**Strain along [010] under uniaxial stress as a control of the band gap in ZnSiN2 (Pna2_1)**

The aim is the strain along [010] under uniaxial stress that brings the band gap of ZnSiN2 (Pna2_1) to 3.13 eV within 0.01 eV. The calculations use PBE in Quantum ESPRESSO. Calculations are available only at -1.5, 0, +1.5 and +3 %.

At −1.5 %, the first calculation yields 3.30 eV.
The first run sat at the edge of the available settings and exceeded the target. The search therefore moved inward to +1.5 %, where the result was 3.13 eV.
This value falls within the tolerance, and no further runs are needed.